We look for the thickness of a film with (110) faces at which Na2BrCl (P4/mmm) has a minimum direct gap of 6.600 eV, within 0.004 eV, and run PBE0@PBE calculations in GPAW to find it. The calculations start from structures already relaxed with PBEsol. For this question, the data set offers runs at 5.8, 8.7, 11.5 and 14.4 Å and nowhere else.

The search begins at 8.7 Å, which gives 6.618 eV. The value lies above the target. A single run cannot tell the direction, so we try 14.4 Å next and obtain 6.600 eV. The target, 6.600 eV, is reached within the tolerance, and the search stops.